The formation energy of GeSn3Se4S4 (single layer) depends on the share of S replaced by Te. Target: -0.138 eV/atom, tolerance 0.007 eV/atom. Each run is a PET-OMat-S calculation in UPET 0.3.1. Results can be obtained only for 0, 25, 50, 75 and 100 %.

Start at 0 %. Result: -0.288 eV/atom. Run one was made at an extreme setting and came out too low. That leaves settings on one side only. 25 % is next, with a result of -0.255 eV/atom. The step was too small. Going further, to 75 %, gives -0.174 eV/atom. The last two points, joined by a straight line, hit the target near 97 %. Next run: 100 %. Result: -0.139 eV/atom. That meets the target of -0.138 eV/atom within the tolerance. No further runs are needed.